Calculations with r2SCAN in VASP 6.6.1, one candidate at a time, are used to find which of 12 tin-doped crystals that contain nitrogen has a maximum gap near the Fermi level of 1.33 eV, allowing 0.10 eV. Earlier calculations already provide the change in volume per atom of each candidate, listed in the table below.

```
candidate  crystal structure                      defect  change in volume (%)
Sc3AlN4                 R-3m  Sn-doped, cell of 32 atoms                  2.13
Al5Ga3N8                  Pm  Sn-doped, cell of 32 atoms                  3.50
Y3InN4                  R-3m  Sn-doped, cell of 32 atoms                 −1.06
YScAl2N4                P2/m  Sn-doped, cell of 32 atoms                  0.08
Ga2B3N5                   Cm  Sn-doped, cell of 30 atoms                  3.12
MgSiN2                Pna2_1  Sn-doped, cell of 32 atoms                  3.69
GaAlN2                  P3m1  Sn-doped, cell of 36 atoms                  2.72
AlN                 wurtzite  Sn-doped, cell of 48 atoms                  2.38
ScInN2                 P-3m1  Sn-doped, cell of 36 atoms                 −0.14
GaInN2                  P3m1  Sn-doped, cell of 36 atoms                  0.49
Ga2InN3               P6_3mc  Sn-doped, cell of 36 atoms                  2.40
Al2InN3               Cmc2_1  Sn-doped, cell of 24 atoms                  4.53
```

In earlier calculations on tin-doped crystals that contain nitrogen, a larger change in volume per atom has mostly been accompanied by a larger maximum gap near the Fermi level, which gives the search a sensible direction. First in line is Sn-doped MgSiN2, with a calculated maximum gap near the Fermi level of 4.06 eV. The value lies above the target. A smaller change in volume per atom is needed, and Sn-doped ScInN2, with −0.14 %, gives 1.11 eV. A straight line through the last two results puts the target at a change in volume per atom of about 0.15 %. Of the crystals left, Sn-doped YScAl2N4 comes closest with 0.08 %, and it gives 1.39 eV. This result is close enough to the target of 1.33 eV, which makes this crystal the one sought.